Sought is the strain along [100] under uniaxial stress at which HfTaC2 (P2/m) has a volume per atom of 11.97 Å³ (within 0.01 Å³). Calculations with PBE in VASP are used for this. Runs may be carried out at 0, +1.2, +2.4 and +3.6 %, and at no other settings.

A starting run at 0 % yields 11.81 Å³. Because stretching a crystal usually gives it more volume, a value that is too low indicates on which side the next setting should lie. The setting +2.4 % was taken and yielded 11.97 Å³. The result lies close enough to the target, and no further runs are needed. In total, two runs were made.